# NaHO (Cmcm): setting the band gap by biaxial strain in the (001) plane

The question is which biaxial strain in the (001) plane brings the band gap of NaHO (Cmcm) to 3.297 eV, within 0.020 eV. Calculations with r2SCAN in GPAW 26.7.0 answer it. The available settings are 0, +1.5, +3 and +4.5 %. No others can be run.

First setting: 0 %. Result: 3.689 eV. The first setting lay at the edge of the range. The resulting value was too high. The search could only continue in one direction. It continued with +3 %. The value there is 3.421 eV. The linear estimate from the last two runs is about +4.4 %. The closest setting on offer is +4.5 %. The result is 3.292 eV. The result lies within the tolerance. No further runs are needed.